Matching a wanted bulk modulus across crystals that contain tin

We search 13 crystals that contain tin for a bulk modulus of 22.7 GPa, allowing 5.0 GPa. One candidate at a time is calculated with PBEsol in Quantum ESPRESSO 7.5. From earlier calculations, the candidates have the following volumes per atom:

\begin{tabular}{lrr}
\hline
candidate & structure & volume per atom (Å³) \\
\hline
Li2AgSn & F-43m & 16.9 \\
Mg2TiSnO6 & R3 & 10.8 \\
TiSnO3 & cubic perovskite & 11.9 \\
YAg2Sn & Heusler & 20.5 \\
Cu3Sn & Cu3Au type & 13.9 \\
YPd2Sn & Heusler & 18.7 \\
CsSnCl3 & cubic perovskite & 33.7 \\
HfSnO3 & cubic perovskite & 13.8 \\
Ni2AgSn & Heusler & 14.1 \\
ZrSnO3 & cubic perovskite & 14.1 \\
Li2ZnSnS4 & I-42m & 20.7 \\
Nb6SnSb & Pm-3 & 18.1 \\
TiCd2SnO6 & R3 & 12.4 \\
\hline
\end{tabular}

Among crystals that contain tin, a larger volume per atom mostly goes with a lower bulk modulus, as earlier results show. The search uses this to pick candidates.

1. The calculation for TiCd2SnO6, the first candidate, gives 154.2 GPa.
2. This is too high, so the next candidate has a larger volume per atom: Li2ZnSnS4, at 20.7 Å³. It gives 45.0 GPa.
3. Too high, so we move to a larger volume per atom. For CsSnCl3, with 33.7 Å³, the result is 26.1 GPa.

The search ends with CsSnCl3, whose value of 26.1 GPa meets the target of 22.7 GPa.